**Finding the biaxial strain in the (0001) plane at which CoNiRuSi6 (P3m1) reaches a target strain normal to the plane**

The strain normal to the plane of CoNiRuSi6 (P3m1) should come to 1.2 %, within 0.2 %. Calculations in MACE with MACE-MPA-0 show at which biaxial strain in the (0001) plane this happens. Runs are possible only at -1.5, -0.75, +0.75 and +1.5 %.

At -1.5 %, the first result is 1.8 %.

The value so far is too high. Since a crystal that is stretched in a plane usually gets thinner across it, the next run uses -0.75 %. It gives 0.9 %.

-1.5 % and -0.75 % sit next to each other in the list of settings. Their results enclose 1.2 %, but each misses it by more than the tolerance. The search stops here with -0.75 % as the closest, at 0.9 %. A straight line between the two points crosses the target near -1.00 %.